The thickness of a film with (001) faces at which the density of states near the Fermi level of TiSi2 (Cmcm) equals 0.53 states/eV per atom, to within 0.02 states/eV per atom, is found by calculations in FLEUR with LDA. The geometries come from an earlier relaxation with PBE. Only the following settings are available for calculation: 3.6, 5.4, 7.2 and 8.9 Å.

Starting at 7.2 Å gives 0.46 states/eV per atom. Too low, direction unknown. Second run at 3.6 Å: 0.77 states/eV per atom.

Target bracketed by 3.6 Å and 7.2 Å. Next run at 5.4 Å: 0.52 states/eV per atom. The result lies within the tolerance, and the search stops here, after three runs.